# A crystal with a chosen band gap among crystals that contain selenium

This entry searches 12 crystals that contain selenium for a band gap of 1.935 eV within 0.080 eV, calculating one candidate at a time by HSE06 in the unnamed code. For each candidate, the table gives its formation energy from earlier calculations.

```
candidate,formation energy (eV/atom)
CdCu2SiSe2S2 (Fmm2),-0.59
Ga4Cu2P2Se3S (C2),-0.60
InCuSe2 (R-3m),-0.38
InCuSeS (P1),-0.58
Sn4Se5S3 (Cm),-0.39
CdPb3Se4 (Pm-3m),-0.57
P2SeO2 (I4/mmm),-0.05
AlWSeS3 (Amm2),-0.50
Ga4GeSb2Se (I-42m),-0.28
LiGaSeS (I2_12_12_1),-1.10
Mg6Te5Se (C2/m),-1.03
HgPbSe2 (P-4m2),-0.32
```

In earlier results for crystals that contain selenium, crystals with a higher formation energy mostly had a smaller band gap. I rely on this when picking the next candidate. For P2SeO2, the first candidate, the result is 0.000 eV. To bring the value up I take CdCu2SiSe2S2, whose formation energy of −0.59 eV/atom is lower. It yields 1.885 eV. This is the crystal I was looking for.